Among 10 films with (111) faces, the aim is one with a surface energy of 0.629 J/m², give or take 0.070 J/m². The surface energy is calculated with PBE in GPAW for one candidate after another.

The table below lists the mean nearest-neighbour distance of each candidate, taken from earlier calculations.

```
candidate   crystal structure    film  mean nearest-neighbour distance (Å)
K2Te(111)        antifluorite  19.0 Å                               3.5444
Mg2Sn(111)       antifluorite   3.9 Å                               2.8851
LiCd(111)               Fd-3m   7.8 Å                               2.7694
MnNi3(111)         Cu3Au type   4.1 Å                               2.4564
PdSe2(111)               Pa-3  10.9 Å                               2.5320
AgSn2(111)           fluorite   3.9 Å                               2.9035
Fe3Si(111)         Cu3Au type   8.3 Å                               2.5087
Rh(111)                   fcc  10.9 Å                               2.6885
SrF2(111)            fluorite  10.1 Å                               2.5218
ZnPt3(111)         Cu3Au type   6.8 Å                               2.7457
```

Guided by earlier results for films with (111) faces, the search relies on the finding that those with a larger mean nearest-neighbour distance mostly show a lower surface energy. The search starts with AgSn2(111), which gives 0.353 J/m². To bring the value up, a crystal with a smaller mean nearest-neighbour distance is chosen: LiCd(111), at 2.7694 Å. It gives 0.645 J/m². This crystal fits, and the search ends here.